Calculations with PBE+D3(BJ), run in CP2K 2026.2, are used here to find the pressure that brings the lattice parameter a of SnTeO4 (Cmmm) to 6.7611 Å within 0.0100 Å. Not every setting is open to calculation. Runs can be carried out at 0, 5, 10 and 15 GPa only.

At 0 GPa, the starting point, the result is 7.0039 Å. It is well established that pressure usually shortens the lattice parameters. Given that the current value is too high, 5 GPa is the natural next choice, and it yields 6.9140 Å. A straight line through the last two runs reaches the target at about 13.5 GPa. The nearest available setting is 15 GPa, which gives 6.7662 Å. With that, the target of 6.7611 Å is met within the tolerance after three runs.

For reference, the following table collects each run from the account above, in the order it was done.

```
pressure (GPa)   a (Å)
0               7.0039
5               6.9140
15              6.7662
```